Searching crystals with the cubic perovskite structure for a target elastic constant C11

Among 11 crystals with the cubic perovskite structure, I wanted one with an elastic constant C11 of 292 GPa, to within 10 GPa. The elastic constant C11 was calculated with MACE-MPA-0 in MACE 0.3.16 for one candidate at a time. For each candidate, the volume per atom from earlier calculations is as follows.

| candidate | volume per atom (Å³) |
|---|---|
| MgSnO3 | 13.0 |
| TiGeO3 | 11.8 |
| CsNbO3 | 14.6 |
| SrNbO3 | 13.6 |
| CsCdBr3 | 36.0 |
| BaSiO3 | 11.4 |
| SrHfO3 | 14.2 |
| SrSiO3 | 10.1 |
| CsPbBr3 | 43.5 |
| CaSiO3 | 9.4 |
| RbPbBr3 | 43.1 |

In earlier results for crystals with the cubic perovskite structure, the elastic constant C11 is mostly lower when the volume per atom is larger. This trend guides the choice. The first candidate is MgSnO3, and its elastic constant C11 comes out as 312 GPa. Since the result is above the target, I picked CsNbO3, with a larger volume per atom of 14.6 Å³. Its result is 296 GPa. That matches the target of 292 GPa within the tolerance, so this crystal is the one, found after two runs.